The task is to find, among 13 crystals of space group P3m1 that contain sulfur, a crystal whose density lies within 0.07 g/cm³ of 6.68 g/cm³. Candidates are calculated one after the other with rev-vdW-DF2 in VASP.

The mean atomic mass of each candidate is already known and is listed below.

| candidate | mean atomic mass (u) |
|---|---|
| WSn3SeS7 | 70.28 |
| Nb2PtSe4S2 | 84.54 |
| ZrNbVS6 | 47.49 |
| TiW3SeS7 | 75.23 |
| Ge2Sn2TeSe4S3 | 76.86 |
| Re4TeSe5S2 | 110.95 |
| Zr2PtSe4S2 | 84.17 |
| Ge4TeSe4S3 | 69.18 |
| Ti2Te3S | 85.10 |
| HfMoTeS3 | 83.04 |
| Nb4TeS7 | 60.30 |
| TiWSe2S2 | 75.63 |
| HfPtS4 | 83.64 |

Among crystals of space group P3m1 that contain sulfur, a higher mean atomic mass has mostly gone with a higher density in earlier results, and the search uses this as a guide.

For the first candidate, HfMoTeS3, the calculated density is 6.45 g/cm³. The result lies below the target. The next candidate therefore has a higher mean atomic mass: Nb2PtSe4S2, at 84.54 u, which gives 6.72 g/cm³. The crystal therefore meets the condition, and no further candidates need to be checked.